Calculations with r2SCAN in VASP 6.6.1 are used to find the pressure at which the density of LiNbSe3 (R-3c) comes to 5.23 g/cm³, allowing a deviation of 0.01 g/cm³. Calculations can be performed only at the following settings: 0, 1, 2 and 4 GPa.

The first run, at 0 GPa, gives 4.95 g/cm³. The value obtained so far is too low. Since pressure raises the density, the next run is made at 1 GPa, which gives 5.02 g/cm³. On a linear estimate from the preceding two runs, the target should be met near 4.0 GPa. The next run is at 4 GPa, the nearest setting available, and gives 5.23 g/cm³. This value lies within the tolerance, so no further runs are needed.